Screening crystals that contain oxygen for a crystal with a given Debye temperature

The question here is which of 10 crystals that contain oxygen has a Debye temperature of 678.77 K, within 10.00 K. The Debye temperature is calculated with MACE-MPA-0 in MACE, one candidate at a time. Below we list the mean atomic mass of all candidates, which is already known.

| candidate | structure | mean atomic mass (u) |
|---|---|---|
| ScGaBi2O6 | R3 | 63 |
| BaSr2Sn3O9 | P-3m1 | 54 |
| GaInO3 | R32 | 47 |
| Ba2SrRu3O9 | P4/mmm | 54 |
| Mg3Cd5O8 | P3m1 | 48 |
| Hf2Si2SO7 | Cm | 46 |
| Sc2AlGaO6 | P-6m2 | 28 |
| Y2CO | R-3m | 51 |
| HfTiNb2O8 | Cmm2 | 45 |
| AlRuO3 | cubic perovskite | 35 |

The choice is guided by a trend seen in earlier results for crystals that contain oxygen: a higher mean atomic mass mostly comes with a lower Debye temperature. A first calculation for BaSr2Sn3O9 yields a Debye temperature of 484.96 K. This is too low, so we turn to a crystal with a lower mean atomic mass: AlRuO3, with 35 u. It gives 578.80 K. That falls short, so a crystal with a lower mean atomic mass is next. For Sc2AlGaO6, with a mean atomic mass of 28 u, we find 681.34 K. This crystal is the one we were looking for, found after three runs.